**The Young's modulus across crystals of space group Pm that contain nitrogen and the search for a target value**

Among 12 crystals of space group Pm that contain nitrogen, which one reaches a Young's modulus of 370.1 GPa, within 10.0 GPa? We calculate the Young's modulus with PET-OMat-S in UPET 0.3.1, candidate by candidate.

Earlier calculations give the formation energy of each candidate. The table lists these values.

```
candidate,formation energy (eV/atom)
Hf2GeN4,-1.03
Al2Ga2PN3,-0.64
TaNbVC2N,-0.38
Hf4Nb2C3N3,-1.29
Ta2NbCN2,-0.86
GaIn3Sb3N,0.05
HfGe5N8,-0.29
V3Ga3N8,-0.47
AlGaPN,-0.46
AlIn2PN2,-0.19
ZrHf2BCN,-1.15
SiGeSnN4,-0.26
```

Among crystals of space group Pm that contain nitrogen, a higher formation energy mostly goes with a lower Young's modulus. Earlier results show this. It guides which candidate to try next.

The search begins with GaIn3Sb3N, which gives 46.5 GPa. The last result is too low. So the next candidate has a lower formation energy: Hf2GeN4, at −1.03 eV/atom. It gives 101.8 GPa. The result is too low. Hf4Nb2C3N3 has a lower formation energy, namely −1.29 eV/atom. It comes out at 377.5 GPa. This crystal is the one sought. The search took three runs.